# GeO2 (P3_121): setting the surface energy by thickness of a film with (0001) faces

At which thickness of a film with (0001) faces does GeO2 (P3_121) reach a surface energy of 1.72 J/m², to within 0.06 J/m²? This is settled by PET-OMAD-S calculations run in UPET. Runs can be done at 5.8, 7.7, 9.6 and 11.6 Å only.

Starting point 11.6 Å yields 0.58 J/m². Since the opening run already used the extreme setting and fell short, the search can only move one way from here. Running 9.6 Å next: 0.66 J/m². That step went the right way but not far enough, so the next run goes further, to 7.7 Å. It gives 0.86 J/m². Right direction, too short a step. Moving on to 5.8 Å gives 1.71 J/m². Close enough to 1.72 J/m². Done after four runs.